Choosing the shear strain between [100] and [001] that gives SiGe5N8 (I-4) a target minimum direct gap

The task: find the shear strain between [100] and [001] at which SiGe5N8 (I-4) has a minimum direct gap of 3.11 eV, give or take 0.02 eV. Each trial is an HSE06@PBE calculation run in GPAW. Before these calculations, the crystal structures had been relaxed with PBE. Only the settings 0, +2.25, +4.5 and +6.75 % are open to us, so we work with these.

At 0 %, the first calculation gives 3.46 eV. We began at one end of the range and got a value above the target. The search can only continue in one direction now. Trying +2.25 % gives 3.39 eV. Since the last change went the right way but not far enough, the next setting is +6.75 %. It gives 3.11 eV. We are within the tolerance now, and the search stops.